## The density across crystals that contain chlorine and the search for a target value

We search 10 crystals that contain chlorine for one with a density of 4.20 g/cm³ to within 0.09 g/cm³. Candidates are calculated one after another using PBE in VASP.

For all candidates, the mean atomic mass is known in advance, as given in the following table.

```
candidate         structure  mean atomic mass (u)
Na2GaCl3             P4/mmm                 37.01
ZnInCl4              P4/mmm                 53.67
Al5Cl                 F-43m                 28.39
LaTlCl4                R-3m                 80.85
SrCl2                 P-6m2                 52.84
AlClF2                 Fmmm                 25.11
B3N2Cl               P6/mmm                 15.98
LaAl4Cl3             P6/mmm                 44.15
CsCdCl2              P4/mmm                 79.06
AuBCl3     cubic perovskite                 62.83
```

For crystals that contain chlorine, earlier results indicate that the density is mostly higher when the mean atomic mass is higher. The search makes use of this.

For B3N2Cl, the first candidate, the density comes out as 1.68 g/cm³.

Since the result is too low, the next candidate should have a higher mean atomic mass. We choose CsCdCl2, with 79.06 u, and obtain 4.28 g/cm³.

The search thus ends with this crystal, which meets the target within the tolerance.